This search looks for the biaxial strain in the (010) plane that brings the strain normal to the plane of Si2Ge7Sn3 (Cm) to 1.3 %. A deviation of up to 0.1 % is accepted. All runs use PBEsol in VASP. Only the settings -2, -1, +1 and +2 % were available for the runs.

Run one is at −1 %, with a result of 0.6 %.

The result so far is too low. It is known that a crystal that is stretched in a plane usually gets thinner across it. The next run therefore uses −2 %. It gives 1.3 %. The result is within the tolerance. No further runs are needed.